Among 10 crystals that contain manganese, one with a volume per atom of 12.2 Å³ is sought. The tolerance is 0.1 Å³. Candidates are calculated one after the other with vdW-DF-cx in VASP 6.6.1. For all candidates, the mean atomic mass is known in advance. The values follow.

| candidate | structure | mean atomic mass (u) |
|---|---|---|
| MnW | Cmmm | 119.4 |
| MnAl | CsCl type | 41.0 |
| MnFe2Ni | Pmmm | 56.3 |
| MnCoIrSi | F-43m | 83.5 |
| MnCo2Si | Heusler | 50.2 |
| Mn2Fe4CoNi | Pmmm | 56.4 |
| MnNiPtRu | Pmmm | 102.4 |
| Mn2GaNiN | P4/mmm | 50.5 |
| BaMn2In2 | I4/mmm | 95.4 |
| MnFe2Co2Ni7 | P-4m2 | 57.9 |

Earlier results for crystals that contain manganese show a trend. Those with a higher mean atomic mass mostly have a larger volume per atom. This guides the choice. The rule applies only to crystals that contain manganese.

The search starts with Mn2GaNiN. The result is 10.6 Å³. Too low. The next pick is MnFe2Co2Ni7, whose mean atomic mass is higher, at 57.9 u. The result is 10.7 Å³. The value falls short. A higher mean atomic mass should help. MnCoIrSi has 83.5 u and gives 12.3 Å³. This crystal is the one sought. The search ends.